## Search over biaxial strain in the (0001) plane for a target volume per atom in WSeS (P-3m1)

For WSeS (P-3m1) we set out to find the biaxial strain in the (0001) plane at which its volume per atom reaches 18.164 Å³, within 0.070 Å³, by calculation with PBE+D3(BJ) in VASP. Only the settings -1.5, 0, +1.5 and +3 % were available for runs, and no values between them have been computed.

The first run, at 0 %, gave 18.615 Å³. Since stretching a crystal usually gives it more volume, and the value found so far was too high, the search shifted to -1.5 %, where the result was 18.157 Å³. Since this is within the tolerance, the search was complete. The runs suggest, by interpolation, that the precise value of 18.164 Å³ would be obtained at around -1.48 %.